Tuning the pressure of Co (Pm-3m) by means of the volume per atom

At what volume per atom does the pressure of Co (Pm-3m) reach 0 GPa, to within 1 GPa? This is answered with a series of revPBE calculations in the unnamed plane-wave code. The permitted settings are fixed at 11.192, 11.678, 12.165, 12.652 and 13.138 Å³, and no other values can be requested.

The search begins with a run at 13.138 Å³. The result is -11 GPa. At this point the result is too low. It is known that a smaller volume means a higher pressure, so the search moves to 12.652 Å³, obtaining -6 GPa. Drawing a straight line through the two most recent points suggests about 12.07 Å³. The closest setting that can be used is 12.165 Å³, yielding 0 GPa. This meets the target of 0 GPa within the tolerance, which concludes the search.